Target shear modulus: candidates among crystals of space group P-4m2

We search 9 crystals of space group P-4m2 for a shear modulus of 15 GPa, allowing 1 GPa. The shear modulus of each candidate is computed separately with SevenNet-0 in SevenNet 0.13.0. For each candidate, the volume per atom is known from earlier calculations and is shown below.

| candidate | volume per atom (Å³) |
|---|---|
| Al2SbP | 24.77 |
| Cd2SeS | 28.07 |
| CuPTe2 | 26.21 |
| Al6AsP5 | 21.22 |
| ZnCdO2 | 14.58 |
| WSiC2 | 11.52 |
| Ga2SbP | 24.75 |
| InBP2 | 17.65 |
| In2SbP | 31.32 |

Earlier results for crystals of space group P-4m2 show that those with a larger volume per atom mostly have a lower shear modulus. This guides the choice of candidates.

Starting with Al6AsP5, we obtain 32 GPa. Too high. The next choice is In2SbP, whose volume per atom of 31.32 Å³ is larger, and its result is 13 GPa. From the last two results, a linear estimate points to a volume per atom of roughly 30.26 Å³. Among those left, Cd2SeS is closest with 28.07 Å³. It returns 14 GPa. This is within the tolerance, so this crystal is the one sought.